Aim: to find which of 10 crystals that contain platinum has a volume per atom of 14.503 Å³, within 0.300 Å³. The volume per atom is calculated with PBE in CP2K, one candidate at a time.

Already available for all candidates is the mean atomic mass, tabulated below.

| candidate | structure | mean atomic mass (u) |
|---|---|---|
| MnPtSb | half-Heusler | 123.93 |
| PdPtSiGe | Pmn2_1 | 100.55 |
| LaPtSn | P-62m | 150.90 |
| Ni3PtSi2Sn2 | Pm | 83.09 |
| Co2NiPtSi4 | Pm | 60.50 |
| Ga2Cd3Pt3 | Pmm2 | 132.74 |
| Pd3Pt | Cu3Au type | 128.59 |
| InPt5As | P4/mmm | 166.45 |
| VPt2Si | P2_1/m | 117.30 |
| Al3Cu2Pt | P4/mmm | 67.19 |

Earlier work on crystals that contain platinum shows that a higher mean atomic mass is mostly found together with a larger volume per atom, and this is used to direct the search.

1. The first candidate is LaPtSn, and its volume per atom comes out at 24.664 Å³.
2. The result exceeds the target. The next candidate therefore has a lower mean atomic mass: Co2NiPtSi4 (60.50 u), which gives 12.795 Å³.
3. On a linear estimate the target corresponds to a mean atomic mass of about 73.51 u. Among those left, Al3Cu2Pt lies closest with 67.19 u. Its result is 13.986 Å³.
4. The result falls short of the target. The next candidate therefore has a higher mean atomic mass: Ni3PtSi2Sn2 (83.09 u), which gives 15.668 Å³.

After four runs, the search was stopped. The selection rule, applied to the data collected, places the required mean atomic mass between 67.19 u and 83.09 u. No untried candidate lies within these bounds. Nearest result: Al3Cu2Pt, with 13.986 Å³.